I look for a shear modulus of 47.68 GPa, within 3.00 GPa, among 10 crystals of space group Pmm2. The calculations are done with MACE-MPA-0 in MACE, one crystal at a time. For each candidate the mean nearest-neighbour distance is already available from earlier calculations. I list them here.

```
candidate  mean nearest-neighbour distance (Å)
Al2Ga2PN3                                 1.99
BaSrZr2O6                                 2.24
Cu2AgSn                                   2.76
In2CuAg                                   2.83
Ag2AuSn                                   2.97
GaIn3Sb4                                  2.78
Ni3Cu3Sn2                                 2.60
FeCoNi6                                   2.48
Nb2AsP                                    2.56
Ca2ScTaO6                                 2.04
```

Among crystals of space group Pmm2, a larger mean nearest-neighbour distance has mostly gone with a lower shear modulus in earlier results, so I let that steer the search. To begin, I calculate Cu2AgSn and obtain a shear modulus of 25.01 GPa. Too low, then. I move to Nb2AsP, whose mean nearest-neighbour distance is smaller at 2.56 Å, and get 97.79 GPa. Since the value lies above the target, I choose a crystal with a larger mean nearest-neighbour distance. This is Ni3Cu3Sn2 (2.60 Å), which gives 47.00 GPa. That meets the target 47.68 GPa within the tolerance, so the search ends with this crystal.